For ZnTe (zinc blende), the biaxial strain in the plane normal to [111] giving a shortest interatomic distance of 2.61 Å, within 0.01 Å, was sought. The runs used PBE in the unnamed plane-wave code. Runs were available for -4.32, -1, -0.67 and 0 %, and only for these.

The search began at −1 %, which gave 2.66 Å. The result up to this point was too high, and stretching a crystal usually moves its atoms apart. The search accordingly moved to −4.32 %, where the value was 2.61 Å. This lay close enough to 2.61 Å, and the search was ended after two runs.